**Searching crystals that contain antimony for a target maximum zone-centre phonon frequency without LO shift**

Calculations with SevenNet at the SevenNet-0 level are applied to 13 crystals that contain antimony, one at a time, to find a crystal whose maximum zone-centre phonon frequency without LO shift is 241.1 cm⁻¹ within 20.0 cm⁻¹. Listed below is the known mean atomic mass of each candidate crystal.

\begin{tabular}{lrr}
\hline
candidate & structure & mean atomic mass (u) \\
\hline
Sr2MgSb2 & Cmc2\_1 & 88.61 \\
BiSbO4 & P2\_1/c & 65.79 \\
AlGa2SbP2 & P3m1 & 58.36 \\
Al2Ga4Sb3P3 & P-4m2 & 65.92 \\
Ti2CoRuSb2 & R3m & 83.21 \\
InSb & rock salt & 118.29 \\
IrSb3 & Im-3 & 139.38 \\
Ba2BiSbS6 & C2/m & 79.78 \\
ZnInNiSb & P3m1 & 90.16 \\
GaIn6Sb7 & R3m & 115.07 \\
Ga3InSb2As2 & Pm & 89.67 \\
Al2Ga4SbN5 & P3m1 & 43.72 \\
In3TlSb4 & P3m1 & 129.49 \\
\hline
\end{tabular}

Earlier results for crystals that contain antimony point to a common trend: where the mean atomic mass is higher, the maximum zone-centre phonon frequency without LO shift is mostly lower. This relation guided the choice of candidates.

The search starts with InSb, for which the calculation gives 49.0 cm⁻¹. Too low a result leads next to ZnInNiSb, whose mean atomic mass of 90.16 u is lower, and the calculation gives 243.2 cm⁻¹. This value matches the target of 241.1 cm⁻¹ within the tolerance, so this crystal is the one sought.